The density of GeSnS2 (Pmn2_1) as a function of pressure

The aim is to find the pressure at which the density of GeSnS2 (Pmn2_1) reaches 4.9 g/cm³, within 0.1 g/cm³. This is determined by a series of rVV10 calculations in the unnamed code. Calculations are available only at the following settings: 0, 2, 4 and 8 GPa.

A first calculation is made at 0 GPa and returns 4.4 g/cm³. The result up to this point is too low. Given that pressure raises the density, the setting 2 GPa is examined next. It gives 4.7 g/cm³. A straight line through the last two results reaches the target at about 3.3 GPa. The nearest available setting, 4 GPa, gives 4.9 g/cm³. This is within the tolerance around the target, and no further runs are needed. The search required three runs in total.